The task is to find the share of In replaced by Al at which the band gap of InN (zinc blende) reaches 2.59 eV, within 0.20 eV. We answer this with PBEsol calculations in FLEUR. Runs are limited to 0, 25, 50, 75 and 100 %, and no other setting can be chosen.

At 25 %, the first calculation gives 0.49 eV. Since the result is too low and a single point says nothing about the direction, we add a run at 0 %, which gives 0.00 eV. Since the last step went the wrong way, we switch to 75 % and get 2.47 eV. With that, the target is reached within the tolerance and the workflow stops.

For reference, all of the runs are collected here in the order they were carried out.

| share replaced (%) | band gap (eV) |
|---|---|
| 25 | 0.49 |
| 0 | 0.00 |
| 75 | 2.47 |